We searched for the thickness of a film with (110) faces that gave LiCdAs (half-Heusler) a band gap of 1.01 eV, within 0.03 eV. The calculations used PBE in VASP. The answer had to come from runs at 4.5, 6.7, 8.9 and 11.2 Å. Those were the only settings allowed.

First we tried 6.7 Å. That gave 0.54 eV.

The result fell short. We needed a second point, so we ran at 8.9 Å. The value was 0.53 eV.

We had gone the wrong way. We turned back and ran at 4.5 Å. It gave 1.00 eV.

That fell within the tolerance. No further run was needed.